We determine, with PET-OMAD-S calculations in UPET, the biaxial strain in the (0001) plane that brings the density of Ga2PN (P3m1) to 5.13 g/cm³ within 0.02 g/cm³. Calculations are available only at -3, -1.5, 0, +1.5 and +3 %.

We start at +3 %, which gives 4.76 g/cm³.

The value so far is too low. Since stretching a crystal usually lowers its density, the next setting is +1.5 %, which gives 4.86 g/cm³.

Drawing a straight line through the last two results gives about -2.5 % for the target. We use -3 %, the nearest available setting, and obtain 5.19 g/cm³.

A straight line through the last two runs reaches the target at about -2.2 %. The nearest available setting is -1.5 %, which gives 5.08 g/cm³.

Between the adjacent settings -3 % and -1.5 % the result crosses 5.13 g/cm³, but neither run is within the tolerance. Of the two, -1.5 % comes closest with 5.08 g/cm³. Interpolating linearly, the target would be reached near -2.2 %.

The table below lists all runs described above, in the order in which they were performed.

| strain (%) | density (g/cm³) |
|---|---|
| 3 | 4.76 |
| 1.5 | 4.86 |
| -3 | 5.19 |
| -1.5 | 5.08 |